Goal: find the biaxial strain in its plane at which PtSe2 (single layer) has a mean nearest-neighbour distance of 2.5376 Å, give or take 0.0004 Å. Method: SevenNet-0 in SevenNet 0.13.0. Calculations were possible at -2, -1, 0, +1 and +2 %, and at no other settings.

Run 1 at 0 % comes out at 2.5356 Å. Stretching a crystal usually moves its atoms apart. Given that the value is too low, +1 % is the sensible next setting, and it gives 2.5378 Å. That meets the target of 2.5376 Å within the tolerance. The search is finished. An interpolation between runs puts exactly 2.5376 Å at about +0.91 %.